# Screening crystals that contain selenium for a crystal with a given refractive index

Suppose we need a crystal with a refractive index of 2.653, within 0.010, from a set of 9 crystals that contain selenium. Calculations with r2SCAN in the unnamed code are done for one candidate after another.

The following table gives the band gap of the candidates, as found in earlier calculations.

| candidate | structure | band gap (eV) |
|---|---|---|
| Zn6Se5S | P31m | 2.0 |
| Zn6SeS5 | P31m | 2.6 |
| La2Se3 | P-3m1 | 2.2 |
| ZnSe | wurtzite | 1.9 |
| MgZnSe2 | R3m | 2.2 |
| ZnBeTeSe | Pmm2 | 1.9 |
| Zn2SeS | Cm | 2.3 |
| AlAgSe2 | P6_3/mmc | 1.3 |
| SiSe2 | P3_221 | 2.0 |

Earlier results for crystals that contain selenium show that those with a larger band gap mostly have a lower refractive index. This guides the choice of the next candidate.

The first candidate is Zn6SeS5, and its refractive index comes out as 2.354. Being below the target, this points to a smaller band gap, so we try ZnBeTeSe at 1.9 eV. It yields 2.592. Since the result is too low, we move to AlAgSe2, whose band gap of 1.3 eV is smaller. Its result is 2.653. This crystal is the one we were looking for, found after three runs.